At which pressure does the minimum direct gap of BeSe (NiAs type) reach 3.80 eV, within 0.01 eV? We answer this with HISS calculations in the unnamed code. We can only run the calculation at 0, 2, 4, 6 and 8 GPa. No other settings are available.

At 6 GPa, the first run gives 3.83 eV. Too high. With only one point, the direction is unclear. A run at 2 GPa gives 3.77 eV. Fit a straight line to the last two points. It predicts the target at about 4.0 GPa. So we try 4 GPa, which gives 3.80 eV. This meets the target. The search is over after three runs.